The aim of this series is to determine at which strain along [001] under uniaxial stress the volume per atom of CsPH2O4 (P2_1/m) reaches 14.520 Å³, within 0.010 Å³. Calculations with AM05 in SIESTA are used to answer this. The runs are restricted to -4.5, -3, -1.5 and 0 %, and no other settings are available.

The initial run was made at −3 % and produced 14.433 Å³. Because stretching a crystal usually gives it more volume, a value that is too low indicates which side of the range to pursue. The run at −1.5 % was chosen on that basis and yields 14.526 Å³. This lies within the tolerance of the target, and the search is concluded after two runs.